For YIn3 (Cu3Au type), runs with r2SCAN in the unnamed plane-wave code were used to locate the pressure that gives a phonon-limited resistivity at 300 K of 10.16 μΩ cm ± 0.20 μΩ cm. Calculations are available only at the following settings: 0, 2, 4, 6 and 8 GPa.

Starting at 0 GPa, the value obtained is 13.18 μΩ cm. The search began at the end of the range of settings. That result exceeded the target, which leaves settings in only one direction. Accordingly, 2 GPa followed, with a result of 12.12 μΩ cm.

A straight line through the last two runs reaches the target at about 5.7 GPa. The nearest available setting is 6 GPa, which gives 10.66 μΩ cm. From the last two points, a linear estimate puts the target at roughly 7.4 GPa. The nearest setting is 8 GPa, where the result is 10.08 μΩ cm. This is within the tolerance, and the search ends here.

All of the runs described in this section appear in the table below, ordered as they were performed.

```
pressure (GPa)  resistivity from phonons at 300 K (μΩ cm)
0                                                   13.18
2                                                   12.12
6                                                   10.66
8                                                   10.08
```